The thickness of a film with (100) faces is varied until the mean nearest-neighbour distance of NiCu5 (C2/m) comes to 2.4276 Å, within 0.0020 Å. The runs use r2SCAN in VASP 6.6.1. Only 3.8, 7.5, 11.3 and 15 Å are possible as settings for the runs.

Starting at 7.5 Å, the calculation gives 2.4429 Å. Too high so far. To learn the direction, a second run is made at 11.3 Å, giving 2.4628 Å. The last step went the wrong way. The next run is on the other side, at 3.8 Å, and gives 2.4281 Å. That meets the target within the tolerance, so the search finishes with three runs.